Target in-plane stress of MoSiGe (P3_212): search over biaxial strain in the (11-20) plane

At which biaxial strain in the (11-20) plane does the in-plane stress of MoSiGe (P3_212) reach -3.25 GPa, within 0.60 GPa? This is determined by calculations with PET-MAD-S 1.6 in UPET. No settings other than -1.5, -0.75, +0.75 and +1.5 % were considered in the calculations.

A first run is made at +0.75 %. It gives 2.96 GPa. The next run used -0.75 %, which gave -3.25 GPa. This setting was chosen on the side indicated by physics, since more stretching needs more tensile stress and the preceding value was too high. The deviation from the target is within the tolerance. The search was therefore closed.